Among 10 sheets that contain sulfur, I looked for one with a work function of 6.071 eV, within 0.020 eV, calculating one at a time with vdW-DF-C09 in SIESTA. For each candidate, the mean nearest-neighbour distance is known from previous calculations:

| candidate | form | mean nearest-neighbour distance (Å) |
|---|---|---|
| NbSn3S8 | single layer | 2.537 |
| HfSnSe2S2 | single layer | 2.617 |
| TaS2 | 2 layers | 2.469 |
| Hf3SnS8 | single layer | 2.548 |
| NbWMoS6 | single layer | 2.417 |
| VWMoS6 | single layer | 2.380 |
| ZrSnSe3S | single layer | 2.623 |
| TaWMoS6 | single layer | 2.418 |
| NbMoS4 | 2 layers | 2.425 |
| Zr3SnS8 | single layer | 2.567 |

Earlier results for sheets that contain sulfur show that those with a larger mean nearest-neighbour distance mostly have a larger work function as well, so I used that to guide the choice. I started with TaS2, which gave 6.129 eV. With the result too high, NbMoS4 came next because of its smaller mean nearest-neighbour distance (2.425 Å). It gave 6.061 eV. That matches the target of 6.071 eV, so the search among the crystals ended here after two runs.